The question was at which biaxial strain in the (0001) plane the volume per atom of Al8AsP7 (R3m) would reach 21.41 Å³, within 0.05 Å³, and we answered it with PBE calculations in VASP 6.6.1. Only the settings -1.5, -0.75, 0, +0.75 and +1.5 % are admissible for the calculations.

The first run, at −0.75 %, gave 20.94 Å³. At this point the value was too low. We knew that stretching a crystal usually gives it more volume, so we moved to +0.75 %, which gave 21.41 Å³. That fell inside the tolerance, and we were done after two runs.